Search over biaxial strain in the (0001) plane for a target band gap in SiO2 (P3_121)

Objective: a band gap of 7.573 eV ± 0.009 eV for SiO2 (P3_121), reached by adjusting the biaxial strain in the (0001) plane. Method: HSE06@PBE, run in GPAW. All structures were first relaxed with PBEsol and then used as input. Runs can only be made at the following settings: 0, +0.75, +1.5 and +2.25 %.

Starting at 0 %, the result is 7.673 eV. With +1.5 %, the next run gives 7.589 eV. This follows from the first run, which used the outermost setting and returned a value that was too high, so only one side of the range was left to search. The change was in the right direction but too small, so +2.25 % is run next and gives 7.546 eV. The target of 7.573 eV lies between the results for +1.5 % and +2.25 %, which are neighbouring settings, but neither result falls within tolerance. The closest is +1.5 %, at 7.589 eV. Linear interpolation between the two reaches the target at about +1.78 %. The search ends without a matching setting.